The question here is at which biaxial strain in the (001) plane the refractive index at 589 nm of SrVO3 (cubic perovskite) reaches 2.144, within 0.004. We answer it with r2SCAN calculations in VASP. The choice is limited to -1, -0.5, 0, +0.5 and +1 %. Runs at other settings are not possible.

We start at -0.5 % and obtain 2.102. The value is below the target. With only one point we cannot tell the direction, so we try -1 % next and get 2.082.

Following a straight line through the last two runs leads to roughly +0.55 %. The closest available setting, +0.5 %, yields 2.143. Since this is within the tolerance, we stop here.